### Worked example: which of the crystals that contain titanium has the wanted density

Our target is a density of 5.08 g/cm³, with a tolerance of 0.20 g/cm³. The candidates are 9 crystals that contain titanium. We compute their densities one by one with revPBE in SIESTA.

We already have the mean atomic mass for each crystal. It is shown in the table.

```
candidate           structure  mean atomic mass (u)
Zr3Ti4MoSi8              Pmm2                  49.1
TiAlCoCu                 Pmmm                  49.3
TiTaRu2               Heusler                 107.7
Sr2HfTiO6              P4/mmm                  49.8
TiO2                   C222_1                  26.6
TiSi3O8                  P2/m                  21.7
HfTiPb2O6              P4/mmm                  73.7
Ti2SiPb3O9             P4/mmm                  59.3
PbTiO3       cubic perovskite                  60.6
```

Earlier results for crystals that contain titanium show a trend. Those with a higher mean atomic mass mostly have a higher density. We use this to guide the choice. The first candidate is HfTiPb2O6. Its density comes out as 8.90 g/cm³. The last result lies above the target. We pick TiAlCoCu, since its mean atomic mass of 49.3 u is lower. Its result is 6.10 g/cm³. The linear estimate gives a mean atomic mass of 40.4 u. The best match left is Zr3Ti4MoSi8, at 49.1 u. The calculation gives 4.97 g/cm³. The value matches the target within the tolerance. This crystal is the one sought, found after three runs.